Task: find the pressure at which the minimum direct gap of Mg2SiO4 (Pnma) reaches 5.675 eV, within 0.020 eV. Each run calculates the minimum direct gap with r2SCAN in VASP. Runs are possible only at 0, 2.5, 5 and 7.5 GPa.

At 2.5 GPa, the first calculation gives 5.794 eV. The value is too high. With only one run the direction is unknown, so the next run probes 5 GPa and gives 5.909 eV. The last two runs give a linear estimate of about -0.1 GPa, so the next run is at 0 GPa, the nearest available setting. It gives 5.671 eV. This is within the tolerance, so the search ends.

The table below lists all runs described above, in the order in which they were made.

\begin{tabular}{lr}
\hline
pressure (GPa) & minimum direct gap (eV) \\
\hline
2.5 & 5.794 \\
5 & 5.909 \\
0 & 5.671 \\
\hline
\end{tabular}